We seek the share of N replaced by C at which Sc2Al3GaN6 (Amm2) has a lattice parameter b of 4.3125 Å, within 0.0020 Å. The answer comes from PET-OMat-S calculations in UPET 0.3.1. The calculations can be done at 0, 4.17, 8.33 and 16.67 % only.

The first run, at 8.33 %, gives 4.3293 Å. This is too high. One run does not show which way to go. So a second run is made at 4.17 %. It gives 4.3351 Å. The last two runs suggest, on a straight line, about 20.4 %. So the next run is at 16.67 %, the nearest setting. It gives 4.3131 Å. This matches the target within the tolerance, so the search ends after three runs.

The following table gives every run, in the order of calculation.

```
share replaced (%)   b (Å)
8.33                4.3293
4.17                4.3351
16.67               4.3131
```